At what share of P replaced by As does the lattice parameter a of MoP (WC type) equal 3.2808 Å to within 0.0050 Å? This is determined by PBEsol calculations in the unnamed code. Only the settings 0, 33.3, 66.7, 83.3 and 100 % can be computed.

At 0 % the calculation yields 3.2074 Å. With 33.3 %, the next run gives 3.2468 Å. This setting was chosen because the first run, made at the outermost available setting, gave a value below the target, which leaves settings on one side only.

The linear estimate based on the last two runs is 62 %. At 66.7 %, the nearest setting available, the result is 3.2827 Å. The tolerance is met, and no further runs are needed. The search took three runs.